The ionisation energy of 11 films that contain silicon is calculated one by one with PBE in CP2K until one comes within 0.200 eV of 3.817 eV. All structures used here had first been relaxed with PBEsol. The following table lists the band gap of each candidate, taken from earlier calculations.

| candidate | crystal structure | film | band gap (eV) |
|---|---|---|---|
| Mg4SiGe(11-20) | R-3m | 9.0 Å | 0.5 |
| HfSiO4(110) | I4_1/amd | 9.3 Å | 4.5 |
| Si3Ge2Sn(010) | Imm2 | 6.0 Å, H-capped | 1.1 |
| SiGeO4(110) | I4_1md | 8.6 Å | 3.0 |
| TiSiC2(10-10) | P6_3mc | 8.4 Å | 0.6 |
| Si3Sn(010) | Fmm2 | 4.8 Å, H-capped | 1.1 |
| HfSiC2(11-20) | R3m | 9.8 Å | 0.8 |
| Y2Si3N4O3(100) | P-42_1m | 11.4 Å | 1.6 |
| Zn2SiO4(110) | I-42d | 7.5 Å | 2.4 |
| SiGe4Sn(100) | Imm2 | 4.1 Å, H-capped | 1.5 |
| Mg2Si(111) | antifluorite | 18.3 Å | 0.6 |

Since earlier results for films that contain silicon show a larger band gap mostly going with a higher ionisation energy, the band gap is used to guide the choice.

The first candidate is SiGeO4(110), and its ionisation energy comes out as 8.417 eV. The result lies above the target. The next candidate therefore has a smaller band gap: Mg4SiGe(11-20), at 0.5 eV, which gives 3.847 eV. This is the crystal sought, since its result meets the target of 3.817 eV.